For MoSeS (R3m), the pressure is varied until the volume per atom equals 17.26 Å³ within 0.05 Å³. All runs use PBE+D3(BJ) in VASP. No settings other than 0, 1, 2, 3 and 4 GPa are available for runs.

The search begins at 0 GPa, which gives 18.31 Å³. The value so far is too high. Since pressure lowers the volume per atom, 2 GPa was run next. It gave 17.69 Å³.

A linear estimate from the last two runs puts the target near 3.4 GPa. The closest setting available is 3 GPa, which gives 17.44 Å³. A straight line through the two latest results meets the target at about 3.7 GPa. The setting 4 GPa is taken as nearest and gives 17.23 Å³. This is within the tolerance of the target, and the search ends.